**Adjustment of share of Te replaced by S for a prescribed formation energy of WMo3Te8 (Pmm2)**

For WMo3Te8 (Pmm2), the share of Te replaced by S is to be found at which the formation energy equals -1.0097 eV/atom to within 0.0400 eV/atom. The question is answered by calculations with rev-vdW-DF2, using Quantum ESPRESSO 7.5. No settings other than 0, 25, 75 and 100 % were considered in the calculations.

A first run is made at 25 %. It gives -0.3509 eV/atom. As the value is too high and a single run gives no direction, a further run at 0 % is required. It gives -0.1709 eV/atom. The last step went the wrong way, so 75 %, on the other side, is taken next. It gives -0.7835 eV/atom. Continuing in the same direction, a run at 100 % is made, as the last step fell short. It yields -1.0214 eV/atom. The deviation from the target is within the tolerance. The search was therefore closed.